# On the pressure at which Si3Ge (R3m) attains a prescribed mean nearest-neighbour distance

The question is at which pressure the mean nearest-neighbour distance of Si3Ge (R3m) reaches 2.3140 Å, to within 0.0010 Å. Calculations with CP2K at the LDA level are used to answer it. Calculations are, however, available only at 0, 1, 2, 3 and 4 GPa, so the answer must be drawn from these settings alone.

The first run, at 0 GPa, gives 2.3415 Å. It is known that pressure usually brings the atoms closer together. As the result obtained so far is too high, the search moves accordingly to 2 GPa, where the value is 2.3255 Å.

A straight line through the last two runs reaches the target at about 3.4 GPa. The nearest available setting is 3 GPa, which gives 2.3180 Å. Taking the last two results to lie on a straight line gives an estimate of about 3.5 GPa, and the run is made at the nearest available setting, 4 GPa. It gives 2.3109 Å. Although the target of 2.3140 Å is bracketed by the results for 3 GPa and 4 GPa, two neighbouring settings, it is not matched within the tolerance by either. The best available is 4 GPa, at 2.3109 Å. A linear estimate places the target at about 3.6 GPa.